The search covers 12 crystals that contain tin. Minimum direct gap is calculated successively with WC in PySCF until a value within 0.08 eV of 2.43 eV is found. Crystal structures were relaxed with PBE before these calculations.

The following table lists the known mean atomic mass of each candidate.

| candidate | mean atomic mass (u) |
|---|---|
| HfSnO4 (P-4m2) | 60.2 |
| BaAg2SnS4 (I222) | 75.0 |
| GeSn4Te4Se (R3m) | 113.7 |
| SiSnC2 (P6_3mc) | 42.7 |
| SiSn (zinc blende) | 73.4 |
| CsKSnCl6 (F-43m) | 55.9 |
| SnSiO4 (F-43m) | 35.1 |
| TiSnPb2O6 (Pm) | 67.7 |
| CsSnBr3 (cubic perovskite) | 98.3 |
| RbSnCl3 (cubic perovskite) | 62.1 |
| ZrSnPb2O6 (R3m) | 72.0 |
| SnPbO3 (cubic perovskite) | 74.8 |

The choice of the next candidate follows a trend seen in earlier results for crystals that contain tin: a higher mean atomic mass mostly comes with a smaller minimum direct gap. For TiSnPb2O6, the first candidate, the calculation gives 1.75 eV. The result falls short of the target. The next choice, CsKSnCl6, has a lower mean atomic mass of 55.9 u and gives 2.46 eV. Search complete: this crystal meets 2.43 eV.